We want the pressure at which Ta3AlCo8 (R3m) has a volume per atom of 12.307 Å³, give or take 0.060 Å³. The runs below use EAM in LAMMPS. You can't pick an arbitrary value here. Runs are possible only at 0, 5, 10 and 15 GPa.

The run at 0 GPa is the starting point, and it yields 13.090 Å³.

At this point the result is too high. The physics helps here: pressure lowers the volume per atom. So 5 GPa is the sensible next step, and it returns 12.742 Å³.

A straight line through the last two runs reaches the target at about 11.3 GPa. The nearest available setting is 10 GPa, which gives 12.432 Å³.

Right direction, not far enough yet. The run at 15 GPa gives 12.153 Å³.

No setting hits the target. The neighbouring settings 10 GPa and 15 GPa give results on either side of 12.307 Å³, but neither is within the tolerance. The closer one is 10 GPa, with 12.432 Å³. A straight line between the two results reaches 12.307 Å³ at about 12.2 GPa.